**Finding the strain along [100] under uniaxial stress that gives Lu2TaNbO8 (P2) a target band gap**

We determine the strain along [100] under uniaxial stress at which Lu2TaNbO8 (P2) has a band gap of 3.61 eV. The tolerance is 0.01 eV. Calculations use PBE as implemented in GPAW 26.7.0. Calculations are available only at -2.25, -1.5, -0.75 and 0 %.

The first run, at 0 %, gives 3.58 eV. The opening run, at an extreme setting, returns too low a value. This leaves settings on one side only. With -0.75 %, the result is 3.59 eV. A linear estimate places the target near -2.25 %. The closest available setting is -2.25 %. The run gives 3.78 eV. The results at -2.25 % and -0.75 % bracket the target. The next run uses -1.5 %, between the two. This yields 3.61 eV. The search is complete after four runs, as this result lies within the tolerance.

The full sequence of runs is summarized below.

```
strain (%)  band gap (eV)
0                    3.58
-0.75                3.59
-2.25                3.78
-1.5                 3.61
```